This part concerns SiC2 (P-3m1). Using Tersoff calculations in LAMMPS, I search for the biaxial strain in the (0001) plane at which its in-plane stress is −102.09 GPa, give or take 7.00 GPa. For this question I am limited to the settings -1, -0.5, +0.5 and +1 %, and I cannot place runs between them.

I started at −0.5 %, which gives −62.98 GPa.

The value so far was too high. Since more stretching needs more tensile stress, I moved to −1 %, on the side this points to, and obtained −106.09 GPa.

With that, the target of −102.09 GPa is met within the tolerance, after two runs in total.